**Which share of W replaced by Mo gives WS2 (single layer) the ionisation energy we want**

Here's the question. At what share of W replaced by Mo does the ionisation energy of WS2 (single layer) reach 6.06 eV, within 0.01 eV? We answer it with optB86b-vdW calculations in VASP. Structures first, then these numbers. The structures were relaxed with PBE. Runs are possible at 0, 25, 50, 75 and 100 %. That's the full list.

Let's begin at 25 %. We get 5.94 eV. We're below the target. Which way to move? One run can't say. So we try 75 %, and get 6.06 eV. That is close enough to 6.06 eV. The search is done after two runs.